The question was at which pressure the lattice parameter c of Y3Si6N11 (P4bm) comes to 4.8062 Å, within 0.0030 Å. We answered it with PET-OMAD-S calculations in UPET 0.3.1. Calculations are available only at 0, 1.5, 3 and 4.5 GPa.

At 0 GPa, the first calculation gave 4.8463 Å. So far the result is too high. It is known that pressure usually shortens the lattice parameters. The search therefore moves to 3 GPa. There the value is 4.8082 Å. This lies within the tolerance of the target value. No further runs are needed.